## Picking one of the crystals that contain chromium by its transverse speed of sound

Which of 10 crystals that contain chromium has a transverse speed of sound of 3.484 km/s, within 0.200 km/s? The transverse speed of sound is computed one candidate at a time with PET-OMat-S in UPET 0.3.1.

The table gives the mean atomic mass, known beforehand for all candidates.

| candidate | structure | mean atomic mass (u) |
|---|---|---|
| Ta2NbCrP4 | Pmm2 | 79 |
| CrFeB8 | C2/m | 19 |
| MnCrCd2Pt2 | Cm | 120 |
| VCr3C4 | Pmmm | 32 |
| CrMoN2 | P-3m1 | 44 |
| NbCrN2 | Imma | 43 |
| TiCrN2 | Imma | 32 |
| Na3CrI6 | P-31c | 88 |
| MnCr3AlGa | P4mm | 51 |
| CrSi2 | I4/mmm | 36 |

The choice uses a trend from earlier results for crystals that contain chromium: where the mean atomic mass is higher, the transverse speed of sound is mostly lower.

VCr3C4 goes first and gives a transverse speed of sound of 5.441 km/s.

Too high. A higher mean atomic mass should help, so Ta2NbCrP4 (79 u) comes next and yields 3.501 km/s.

This crystal fits, so the search stops.